# Biaxial strain in the (100) plane required for a target band gap in GeO2 (rutile)

This record addresses the following question: at which biaxial strain in the (100) plane does the band gap of GeO2 (rutile) reach 1.18 eV, within 0.01 eV? The answer is determined by calculations with PBE in FLEUR. Results exist for the settings 0, +0.8, +1.6 and +2.4 % only. Intermediate settings were not computed.

The first run, at +2.4 %, gives 0.89 eV.

A value that is too low at the outermost setting leaves only one direction open. This was the outcome of the first run, and the search continued with +0.8 %, which gave 1.07 eV.

On a straight line through the last two results, the target lies at approximately −0.18 %. At 0 %, the closest available setting, the value is 1.18 eV.

With this result the target of 1.18 eV is met within the tolerance, and the search ends.